# Finding the biaxial strain in the (100) plane at which BaTiO3 (P4mm) reaches a target volume per atom

To locate the biaxial strain in the (100) plane at which BaTiO3 (P4mm) attains a volume per atom of 12.96 Å³ within 0.02 Å³, we performed PBEsol calculations in VASP 6.6.1 at several settings. Only the settings 0, +0.8, +1.6 and +2.4 % are admissible in the runs, which means that the search proceeds over these values alone.

The search opens with a run at 0 %, which gives 12.81 Å³. As the current result is too low and stretching a crystal usually gives it more volume, the search continues on the side this indicates, with +1.6 %. That run gives 13.09 Å³. Fitting a straight line to the last two results suggests a setting of about +0.86 %. The run at +0.8 %, which is closest to this estimate, gives 12.95 Å³. The target of 12.96 Å³ is thus met within the tolerance, which concludes the search.